### Setting the minimum direct gap of MoO3 (single layer) by varying the biaxial strain in its plane

The aim of this part is to find the biaxial strain in its plane at which the minimum direct gap of MoO3 (single layer) reaches 3.8 eV, to within 0.1 eV, using HSE06 calculations in VASP 6.6.1. The crystal structures used here had already been relaxed with PBE before these calculations were carried out. Only the settings -1.6, -0.8, 0, +0.8 and +1.6 % were available for the runs.

At 0 %, the first calculation gives 4.1 eV. This value is higher than the target, and to find out which way to go a second run was made at +0.8 %, which gives 4.3 eV.

The previous step went the wrong way, and so the next run at -1.6 %, on the other side, gives 3.8 eV. This meets the target of 3.8 eV within the tolerance, which brought the search to an end.